This section finds the biaxial strain in the (0001) plane at which the minimum direct gap of Zr3SeS5 (R3) comes to 2.149 eV, within 0.005 eV, using calculations with HSE06+D3 in VASP. Calculations are available only at -1, -0.5, 0, +0.5 and +1 %.

At 0 %, the first calculation gives 2.132 eV. The value is too low, and a single run does not tell which direction to take, so a second run follows at -0.5 %, giving 2.094 eV. The last step led away from the target, so +0.5 %, on the opposite side, comes next. It gives 2.151 eV. This meets the target of 2.149 eV within the tolerance, which ends the search.